### Screening point defects in crystals that contain lead for a specified maximum gap near the Fermi level

The question in this section is which of 8 point defects in crystals that contain lead has a maximum gap near the Fermi level of 1.865 eV, to within 0.060 eV. The maximum gap near the Fermi level was calculated one candidate at a time with r2SCAN in VASP. The change in volume per atom of each candidate is already known from earlier calculations and is listed in the table below.

| candidate | crystal structure | defect | change in volume (%) |
|---|---|---|---|
| SnPb4Te5 | R-3m | Bi-doped, cell of 30 atoms | −0.3 |
| MgPb2SeS2 | Immm | Al-doped, cell of 30 atoms | −0.9 |
| CaMo2PbO8 | I-4 | 12.5% Cl | 11.3 |
| PbCl2 | Pnma | 12.5% Sb | 3.0 |
| Pb4TeSe2S | Pmmm | Br-doped, cell of 32 atoms | 1.5 |
| PbSbS2Br | C2/m | Cl-doped, cell of 30 atoms | 3.2 |
| CdPbTeS | R3m | Al-doped, cell of 28 atoms | −0.6 |
| Cu2PbO2 | C2/c | 25% Zn | 1.1 |

In earlier results for point defects in crystals that contain lead, the change in volume per atom and the maximum gap near the Fermi level mostly rise together, with a larger change in volume per atom going with a larger maximum gap near the Fermi level, and this guided the choice.

I began with Cl-doped PbSbS2Br, which gives 1.273 eV. Since the result is too low, I moved to CaMo2PbO8 with 12.5% Cl, whose change in volume per atom is larger at 11.3 %, and this gives 1.882 eV. This is within the tolerance, so this crystal is the one that was being looked for.